### Be2Si (antifluorite): choosing the biaxial strain in the (001) plane to obtain a given volume per atom

The question is at which biaxial strain in the (001) plane the volume per atom of Be2Si (antifluorite) reaches 12.31 Å³, to within 0.01 Å³. Calculations with VASP at the r2SCAN level are used to answer it. Calculations are, however, available only at -1, -0.5, 0, +0.5 and +1 %, so the answer must be drawn from these settings alone.

We begin at -1 %, which gives 12.18 Å³. Because stretching a crystal usually gives it more volume, a value that is too low indicates which side of the range to explore. The next run, at 0 %, yields 12.30 Å³. The result lies within the tolerance, so no further runs are needed.